The question: at which biaxial strain in the (110) plane does the volume per atom of MgTe (zinc blende) reach 33.73 Å³, within 0.03 Å³? We answer it with PBEsol calculations in VASP. Only -0.5, 0, +0.5 and +1 % can be used as settings.

Starting at 0 % gives 33.39 Å³. The current result is too low. We know that stretching a crystal usually gives it more volume. So we move to +1 %. The result there is 33.74 Å³. The tolerance is met, and no further run is needed. To hit 33.73 Å³ exactly, the setting would be about +0.971 %. This is an interpolation between the runs.